# Target volume per atom for CoNi3Si4 (Pm) and the biaxial strain in the (010) plane that gets there

For CoNi3Si4 (Pm), at which biaxial strain in the (010) plane does the volume per atom come to 11.887 Å³ within 0.006 Å³? This is settled by PBEsol calculations in SIESTA. The set-up allows 0, +1.5, +3 and +4.5 % only, so any answer has to come from one of these.

A first calculation at 0 % comes out at 11.786 Å³. Current result too low. Physically, stretching a crystal usually gives it more volume. That points towards +3 %, which returns 11.885 Å³. That is near enough to 11.887 Å³. Search finished after two runs.